Pressure and the minimum direct gap of Zn2InCuSe4 (I-42m)

For Zn2InCuSe4 (I-42m), the question is which pressure gives a minimum direct gap of 0.257 eV within 0.005 eV. Each run is a PBE calculation in the unnamed plane-wave code. The entries for this crystal cover 0, 0.5, 1, 1.5 and 2 GPa and no other settings.

The first run, at 0 GPa, gives 0.177 eV. Because the first run, at the end of the range, gave too low a value, all remaining candidates lie on one side. The next is 1 GPa, with a result of 0.233 eV.

The last two results, joined by a straight line, point to about 1.43 GPa. At 1.5 GPa, the nearest setting, the result is 0.259 eV. The result meets the target of 0.257 eV within the tolerance. The search is complete.

The runs described above appear in the following table in order of execution.

| pressure (GPa) | minimum direct gap (eV) |
|---|---|
| 0 | 0.177 |
| 1 | 0.233 |
| 1.5 | 0.259 |